**Which of the crystals of two elements has the wanted density**

So here's the problem: of 11 crystals of two elements, which one has a density of 7.2 g/cm³, to within 0.3 g/cm³? We'll compute the density one candidate at a time, with PBE in VASP 6.6.1.

The mean atomic mass of every candidate is known in advance, so here it is.

```
candidate         mean atomic mass (u)
Ti3W2 (P6_3/mmc)                102.26
In2C (CdI2 type)                 80.55
NbAs (WC type)                   83.91
Mg2Cl (P3_121)                   28.02
NaF (Pmma)                       20.99
CaTi3 (Fm-3m)                    45.92
BeI (CsCl type)                  67.96
MgS (R-3m)                       28.18
TmH (C2/m)                       84.97
Sc5Al (P-3m1)                    41.96
CdCl3 (Pm-3n)                    54.69
```

For crystals of two elements, the mean atomic mass and the density have mostly risen together in earlier results: a higher mean atomic mass, a higher density. That tells us where to look next.

1. So we try TmH first, and the density is 9.9 g/cm³.
2. The value is above the target, so we move to CdCl3, with its lower mean atomic mass of 54.69 u. It gives 4.3 g/cm³.
3. A linear estimate from the last two results points to a mean atomic mass of roughly 70.37 u. So we take BeI, whose mean atomic mass is 67.96 u, and get 5.1 g/cm³.
4. The result is below the target, so we pick a crystal with a higher mean atomic mass, namely NbAs at 83.91 u, and get 7.8 g/cm³.
5. Fitting a straight line through the last two results gives a mean atomic mass near 80.37 u. We pick In2C, at 80.55 u, the nearest one left, and get 7.3 g/cm³.

Since the result is within the tolerance of the target value, this is the crystal we wanted.